The 10 crystals of space group Amm2 considered here are calculated one at a time with G0W0@r2SCAN in VASP, until one gives a band gap of 3.99 eV within 0.10 eV. All structures used here had first been relaxed with HSE06.

For all candidates the mean atomic mass is available in advance:

```
candidate,mean atomic mass (u)
Li8ZrSnO8,21.9
NbTlF8,44.9
Li8SnPbO8,28.3
CdCu2SnSe2S2,72.5
TlSbF8,47.8
Li8SiSnO8,18.4
TaTlF8,53.7
VTlF8,40.7
Li8TiSnO8,19.4
Li8GeSnO8,20.8
```

For crystals of space group Amm2, earlier calculations indicate that the band gap is mostly smaller where the mean atomic mass is higher. The selection of candidates follows this trend. The first calculation, for CdCu2SnSe2S2, yields 0.34 eV. With the result below the target, VTlF8 follows, having a mean atomic mass of 40.7 u, which is lower. Its result is 4.11 eV. A linear estimate from the last two results places the target near a mean atomic mass of 41.7 u. The closest remaining candidate is NbTlF8, at 44.9 u, which yields 4.05 eV. This crystal meets the target within the tolerance and is the one sought, found after three runs.